For FeCo (CsCl type), which pressure gives a volume per atom of 10.30 Å³, within 0.02 Å³? We answer this with calculations in VASP, using LDA. Only the settings 0, 3, 6 and 12 GPa are available for calculation.

A first calculation at 0 GPa yields 10.55 Å³.

As things stand the result is too high. We know that pressure lowers the volume per atom, and this points towards 6 GPa. That setting gives 10.31 Å³.

This meets the target. The setting sought is 6 GPa, where the value is 10.31 Å³, and two runs were needed to find it.